Finding the pressure that gives Sc2ZnSiO6 (I4/m) the right lattice parameter c

Calculations with LDA in the unnamed code are used to track down the pressure at which the lattice parameter c of Sc2ZnSiO6 (I4/m) comes to 7.1325 Å, allowing a margin of 0.0008 Å. Runs are available at 0, 2, 4 and 8 GPa and at no other settings.

To begin with, a run at 0 GPa gives 7.1348 Å.

It is known that pressure usually shortens the lattice parameters. Since the value found so far is too high, the search shifts accordingly to 2 GPa, where the result is 7.1310 Å.

The search closes without a match. The target of 7.1325 Å lies between the results for 0 GPa and 2 GPa, two adjacent settings, but both miss by more than the tolerance allows. Of the pair, 2 GPa comes nearest with 7.1310 Å. Interpolating linearly between them puts the target at about 1.2 GPa.